We look for a crystal with a Fermi velocity of 10.1 ×10⁵ m/s, within 0.3 ×10⁵ m/s, among 11 crystals that contain palladium, calculating one candidate after another with PBEsol in SIESTA 5.4.2.

The volume per atom of every candidate is known from earlier calculations and is listed here.

| candidate | structure | volume per atom (Å³) |
|---|---|---|
| Ag2PdSn | Heusler | 17.47 |
| In2Pd | antifluorite | 21.73 |
| InPd | CsCl type | 17.37 |
| CoPdSi | half-Heusler | 13.47 |
| MgPd | CsCl type | 15.62 |
| CuPd3 | I4/mmm | 13.74 |
| PdPtSi | half-Heusler | 15.22 |
| Ni3Pd | Cu3Au type | 11.52 |
| Co2Pd | CdI2 type | 12.01 |
| Mg3Pd | Cu3Au type | 18.13 |
| TiPd3 | Cu3Au type | 14.39 |

Earlier results for crystals that contain palladium show that those with a larger volume per atom mostly have a higher Fermi velocity as well, which helps to guide the choice.

For Ag2PdSn, the first crystal calculated, the Fermi velocity is 9.5 ×10⁵ m/s. To bring the value up, the next choice has a larger volume per atom: Mg3Pd, at 18.13 Å³, giving 10.3 ×10⁵ m/s. With that result, the search has found its crystal, after two runs.